The target here is a mean nearest-neighbour distance of 2.5058 Å for Ga2In3As5 (Cm), accepted within 0.0010 Å. Runs at different values of the biaxial strain in the (100) plane are calculated with MACE-MPA-0+D3(BJ) in MACE until one meets it. Only the settings -3, -2, -1 and 0 % can be computed.

The search starts at 0 %, where the result is 2.5210 Å. The next setting follows from the fact that stretching a crystal usually moves its atoms apart. Since the value so far is too high, the run is made at -2 %, and the result is 2.5052 Å.

The search is complete after two runs, because this value is within the tolerance. An interpolation between the runs puts the point of exactly 2.5058 Å at about -1.92 %.